To find a crystal with a band gap of 3.0 eV within 0.3 eV among 10 crystals that contain fluorine, candidates are calculated one after another with WC in Elk 10.4.9. All structures were first relaxed with PBEsol and then used for these calculations. For all candidates, the mean atomic mass is available beforehand:

```
candidate         structure  mean atomic mass (u)
NaF               rock salt                    21
K2HF                 P4/mmm                    25
CaPbF4                 R-3m                    54
CsSrF3     cubic perovskite                    56
BaNaF3     cubic perovskite                    43
KCaF3      cubic perovskite                    27
Hg3NF3                Pm-3m                    96
Dy2CF2                P-3m1                    75
Ag2PtF6               P-3m1                    58
RbF               rock salt                    52
```

The choice is guided by earlier results for crystals that contain fluorine: in these, a higher mean atomic mass mostly comes with a smaller band gap.

The first candidate is CsSrF3, with a band gap of 6.4 eV.

A value that is too high calls for a higher mean atomic mass, so Hg3NF3, whose mean atomic mass is 96 u, is calculated next, giving 0.0 eV.

A linear estimate from the last two results places the target near a mean atomic mass of 77 u. The closest remaining candidate is Dy2CF2 (75 u), which yields 0.0 eV.

With the result below the target, the search moves to a lower mean atomic mass and takes Ag2PtF6 (58 u), which gives 1.8 eV.

At this point the search is closed without a result. Its guiding rule and the values obtained so far require mean atomic mass between 56 u and 58 u. The untried candidates all lie outside this window. The nearest computed value was Ag2PtF6's, at 1.8 eV.